# Searching crystals of space group I-4 for a given Debye temperature

The question here is which of 11 crystals of space group I-4 has a Debye temperature of 164.26 K, within 7.00 K. We calculate the Debye temperature one candidate at a time with LDA in GPAW. For every candidate we already know the mean atomic mass, listed below.

| candidate | mean atomic mass (u) |
|---|---|
| BPSe4 | 60 |
| Li2AlGaTe4 | 78 |
| Li2GaInTe4 | 89 |
| ZnGaInSe4 | 81 |
| LiIn2AgTe4 | 107 |
| Al2CuAgS4 | 44 |
| LiGa2CuTe4 | 90 |
| BaW2PbO8 | 70 |
| ZrHfGe2O8 | 45 |
| ZnAl2Se4 | 62 |
| HgAl2Se4 | 81 |

Among crystals of space group I-4, earlier results show that a higher mean atomic mass mostly comes with a lower Debye temperature. This guides which candidate we try next.

1. First up is Al2CuAgS4, with a Debye temperature of 348.15 K.
2. The result exceeds the target, so a higher mean atomic mass is needed. Li2AlGaTe4 has 78 u and gives 186.91 K.
3. The result exceeds the target. The next choice, ZnGaInSe4, has a higher mean atomic mass of 81 u and gives 238.48 K.
4. That went the wrong way: ZnGaInSe4 took us away from the target. The mean atomic mass is only a rough guide. Since the value is above the target, LiGa2CuTe4 is chosen for its higher mean atomic mass (90 u). Result: 211.72 K.
5. A straight line through the last two results puts the target at a mean atomic mass of about 106 u. Of the crystals left, LiIn2AgTe4 comes closest with 107 u, and it gives 162.66 K.

That matches the target of 164.26 K, and we can stop after five runs.